This search asks at which strain along [1-100] under uniaxial stress WMo3N4 (P-6m2) reaches a volume per atom of 10.281 Å³, within 0.005 Å³. SevenNet with SevenNet-0 supplies the values. The available runs use 0, +1, +2 and +3 %, and nothing lies in between.

A first run at 0 % returns 10.249 Å³.
At this point the value is too low. The next run uses +2 %, because stretching a crystal usually gives it more volume, and it gives 10.311 Å³.
From a straight line through the last two points, the target lies at about +1.0 %. The nearest setting, +1 %, gives 10.278 Å³.
With this value inside the tolerance, no further run is needed.